## Selecting among crystals of space group C222 by minimum direct gap

This section looks for one among 13 crystals of space group C222 with a minimum direct gap of 1.42 eV, within 0.20 eV. Candidates are calculated one at a time with r2SCAN in the unnamed plane-wave code. The following table collects known values. It lists the mean nearest-neighbour distance of each candidate, as found in earlier calculations.

| candidate | mean nearest-neighbour distance (Å) |
|---|---|
| Cr2MoGe6 | 2.5691 |
| Hf2TiO6 | 1.8667 |
| AlGa2In3As6 | 2.5154 |
| Ge3Sn9O16 | 1.9814 |
| Sn2CO6 | 1.6223 |
| ZrHfSi2O8 | 1.8260 |
| Al5InAs6 | 2.4726 |
| Al5InSb6 | 2.6871 |
| Al5InP6 | 2.3862 |
| Si2GeO6 | 1.6218 |
| Ge2CO6 | 1.5343 |
| Zr3GeO8 | 1.9780 |
| ZrSi2O6 | 1.6521 |

Earlier results for crystals of space group C222 show that those with a larger mean nearest-neighbour distance mostly have a smaller minimum direct gap. This guides the choice.

1. First, Hf2TiO6 is calculated. The result is 4.94 eV.
2. This lies above the target. A crystal with a larger mean nearest-neighbour distance is tried next: Al5InSb6, at 2.6871 Å. The result is 1.47 eV.

This crystal fits. Two runs were made in all.